Screening crystals that contain gallium by formation energy

The aim is to find, among 10 crystals that contain gallium, one with a formation energy of −0.5470 eV/atom to within 0.0200 eV/atom. Each candidate was calculated in turn with PET-MAD-S 1.6 in UPET.

Previous calculations provide the volume per atom for every candidate, listed below.

```
candidate            volume per atom (Å³)
CaGaN (P4/nmm)                      15.91
Ta4GaTe4Se4 (F-43m)                 25.57
AlGa3In2N6 (P3m1)                   12.55
Al4GaAs2P3 (Imm2)                   21.42
Ga2In2Sb3P (Fmm2)                   29.36
AlGa2SbAs2 (Imm2)                   24.87
YGaH2Se2 (Pmm2)                     15.54
YSc2GaN4 (Cm)                       11.70
Ga2BiSb (P-4m2)                     30.49
AlGaSbP (P3m1)                      24.77
```

For crystals that contain gallium, earlier results show that a larger volume per atom mostly goes with a higher formation energy. The choice of candidate follows this. The search starts with Ga2BiSb, giving −0.1288 eV/atom. That is too high, so next is a crystal with a smaller volume per atom: AlGaSbP, at 24.77 Å³. It gives −0.2984 eV/atom. Linearly, the target should lie at a volume per atom of about 16.39 Å³. The nearest remaining crystal is CaGaN (15.91 Å³), which gives −0.8638 eV/atom. The last two results, taken on a straight line, point to a volume per atom near 20.87 Å³. Next is Al4GaAs2P3, closest at 21.42 Å³. It gives −0.6434 eV/atom. The closest result was −0.6434 eV/atom, obtained for Al4GaAs2P3. That is not close enough, as the results and the guiding rule indicate a volume per atom between 21.42 Å³ and 24.77 Å³, and no candidate left untried lies in that range. The search therefore closes without a result.